From a pool of 14 crystals of space group R-3m that contain fluorine, one candidate at a time is calculated with SevenNet-0 in SevenNet, with the goal of finding an elastic constant C11 of 101.31 GPa to within 4.00 GPa. The formation energy of each candidate, known from earlier calculations, is listed below.

\begin{tabular}{lr}
\hline
candidate & formation energy (eV/atom) \\
\hline
Rb4AsF & -0.878 \\
AlCuF4 & -2.318 \\
LuAgF4 & -3.055 \\
BaCaF4 & -3.832 \\
BaPbF6 & -2.673 \\
ScHgF4 & -2.835 \\
CsNaF2 & -2.550 \\
RbIF2 & -1.799 \\
Cs2ClF & -2.301 \\
K4LiF5 & -2.669 \\
NaIF2 & -1.701 \\
LiSbF4 & -2.369 \\
YAgF4 & -3.016 \\
CdPtF6 & -1.557 \\
\hline
\end{tabular}

In the case of crystals of space group R-3m that contain fluorine, earlier work shows that a higher formation energy is largely associated with a lower elastic constant C11, and the search is steered accordingly.

We begin with CdPtF6, for which the elastic constant C11 is 26.20 GPa. The result is below the target, so ScHgF4, with a lower formation energy of -2.835 eV/atom, is calculated next and gives 91.91 GPa. A linear estimate based on the two latest results gives a formation energy of about -3.018 eV/atom. The closest remaining crystal, YAgF4 (-3.016 eV/atom), yields 124.73 GPa. On the basis of the results obtained and the rule guiding the search, the sought crystal is expected to have a formation energy between -3.016 eV/atom and -2.835 eV/atom. None of the remaining untested candidates falls within this interval, and the search therefore ends without a match after three runs. The closest result was obtained for ScHgF4, at 91.91 GPa.